We look for the share of O replaced by Te at which SrO (rock salt) has a volume per atom of 36.34 Å³, within 1.00 Å³, and run PBEsol calculations in GPAW 26.7.0 to find it. The workflow accepts only 0, 25, 50, 75 and 100 % as settings, so the answer has to come from this list.

Starting at 0 %, we obtain 16.90 Å³. Our first run sits at an extreme setting, and its value comes out too low. Only settings on one side remain, so we try 50 % next, which gives 28.40 Å³. The linear estimate from the last two runs points to about 85 %, so we run the nearest setting, 75 %, and get 32.65 Å³. From the last two runs, a linear estimate gives about 97 %. The nearest setting we can use is 100 %, and it gives 36.21 Å³. The result falls within the tolerance, and we stop after four runs.